# How I found the pressure for a chosen shortest interatomic distance in Cu (fcc)

I wanted to find the pressure at which Cu (fcc) has a shortest interatomic distance of 2.506 Å, give or take 0.004 Å, and used r2SCAN in the unnamed plane-wave code to get there. For this I'm restricted to runs at -2, -1, 0, 0.9, 2.1, 4.5, 9, 15, 22.5 and 30 GPa.

First I tried 0.9 GPa. That gives 2.525 Å. The current value is too high. I went to 4.5 GPa because pressure usually brings the atoms closer together, and that run returned 2.508 Å. That falls inside the tolerance, and the search took two runs in total.